In this exercise, the strain along [0001] under uniaxial stress is varied until the minimum direct gap of BaPbSO (R3m) lies within 0.006 eV of 2.071 eV. The minimum direct gap is calculated with RPBE in SIESTA. Keep in mind that calculations are possible at -2, -1, 0, +1 and +2 % only.

The search begins at 0 %, which gives 2.009 eV. At this point the result is too low, but one run cannot show the direction. A second run at −2 % yields 1.952 eV. The last two runs, joined by a straight line, point to about +2.2 %. At +2 %, the nearest setting available, the result is 2.068 eV. The target of 2.071 eV is now met within the tolerance, and the search is complete.